The question addressed here is the thickness of a hydrogen-capped film with (11-20) faces needed for the ionisation energy of Si3Ge (R3m) to reach 4.798 eV within 0.010 eV. It is answered by r2SCAN calculations run in the unnamed code. Calculations are available only at 5.8, 7.8, 9.7 and 11.6 Å.

The search starts at 5.8 Å, where the result is 4.923 eV. A value that is too high at the extreme setting of the range leaves only one direction open. The search continued with 9.7 Å and obtained 4.734 eV. Since the results at 5.8 Å and 9.7 Å bracket the target, 7.8 Å is chosen next. The value there is 4.799 eV. This lies within the tolerance, and the search ends after three runs.